This example shows how to search 13 crystals that contain gallium for a volume per atom of 11.801 Å³, to within 0.600 Å³, by calculating the volume per atom of one candidate at a time with PBE in VASP 6.6.1. Before we start, here is the mean atomic mass of each candidate, which is known in advance.

\begin{tabular}{lr}
\hline
candidate & mean atomic mass (u) \\
\hline
AlGa3P2N2 (P3m1) & 40.76 \\
TiGa2 (I4/mmm) & 62.44 \\
YGaFe (Pnma) & 71.49 \\
NdGa3Ni10 (Fmm2) & 67.17 \\
LuGaO3 (I4/mcm) & 58.54 \\
Al2GaSb2As (Pm) & 73.69 \\
LuGaFe2 (Pnma) & 89.10 \\
PrGa3Co (C2/m) & 81.80 \\
MnGaNi3Si (Pmma) & 54.80 \\
Ga3InAs4 (Cm) & 77.96 \\
GaSbAs2 (R3m) & 85.33 \\
HoMnGa3 (P4/mmm) & 85.81 \\
ScGaCu2O4 (P-31m) & 38.22 \\
\hline
\end{tabular}

Among crystals that contain gallium, a higher mean atomic mass has mostly gone with a larger volume per atom in earlier results, and this helps us decide what to try next.

We begin with Ga3InAs4, which gives a volume per atom of 25.222 Å³.

The result is above the target, so the next candidate should have a lower mean atomic mass. We choose AlGa3P2N2, with 40.76 u, and get 15.780 Å³.

Since the value is too high, we look for a lower mean atomic mass. ScGaCu2O4 has 38.22 u, and its result is 12.283 Å³.

This is close enough, so this crystal is our answer after three runs.